To find which of 14 crystals of the WC type reaches a linear thermal expansion coefficient at 300 K of 12.4 ×10⁻⁶/K within 0.3 ×10⁻⁶/K, calculations with PET-OMAD-S in UPET are made candidate by candidate.

For each candidate, earlier calculations give the shear modulus shown in the table.

| candidate | shear modulus (GPa) |
|---|---|
| ZrS | 94.81 |
| TiS | 109.81 |
| NbP | 100.57 |
| CdPt | 47.07 |
| CuPt | 71.69 |
| TaC | 128.66 |
| NbN | 187.10 |
| WP | 124.47 |
| MgPt | 26.49 |
| HfSe | 91.12 |
| TaP | 112.69 |
| NbAs | 86.78 |
| CuIr | 96.60 |
| MoP | 111.82 |

Since earlier results for crystals of the WC type show a higher shear modulus mostly going with a smaller linear thermal expansion coefficient at 300 K, the candidates are chosen accordingly.

First comes TaC, with a linear thermal expansion coefficient at 300 K of 6.6 ×10⁻⁶/K. Too low a result calls for a lower shear modulus, and CdPt, with 47.07 GPa, gives 12.5 ×10⁻⁶/K. Since this is within the tolerance of the target value, this crystal is the one that was looked for, found after two runs.